Worked problem: a target Young's modulus among crystals of space group Cm

Sought is a crystal among 15 crystals of space group Cm whose Young's modulus lies within 7 GPa of 51 GPa. Calculations use PBEsol in the unnamed plane-wave code, one candidate after another. Given data: the volume per atom of every candidate, taken from earlier calculations.

\begin{tabular}{lr}
\hline
candidate & volume per atom (Å³) \\
\hline
Zn3In3AsP2Te3 & 27.085 \\
Ga3In3Sb5As & 30.460 \\
Sc3AlInN5 & 10.902 \\
Ga3InO6 & 11.639 \\
Zn2AlAgSeS3 & 20.700 \\
AlGa3Te2S4 & 25.125 \\
LuAl2GaO6 & 10.834 \\
Ga4AsP3 & 20.708 \\
TaAg2Pt2 & 15.860 \\
Ca5MgSe6 & 32.869 \\
Mg2Zn4Te3S3 & 24.738 \\
Hg4Se3S & 27.955 \\
Mg2Cd2Te3S & 30.759 \\
Al5Ga3As4P4 & 22.000 \\
Zn4TeSe2S & 22.852 \\
\hline
\end{tabular}

Earlier results for crystals of space group Cm show that those with a larger volume per atom mostly have a lower Young's modulus. This guides the choice of the next candidate.

Starting with Ga3InO6, the result is 126 GPa. That is too high, so a crystal with a larger volume per atom comes next: Zn2AlAgSeS3, with a volume per atom of 20.700 Å³. It gives 72 GPa. By a linear estimate from the last two results, the target lies at a volume per atom near 24.224 Å³. Closest among the rest is Mg2Zn4Te3S3, at 24.738 Å³, which gives 56 GPa. Since this result meets the target within the tolerance, this crystal is the answer.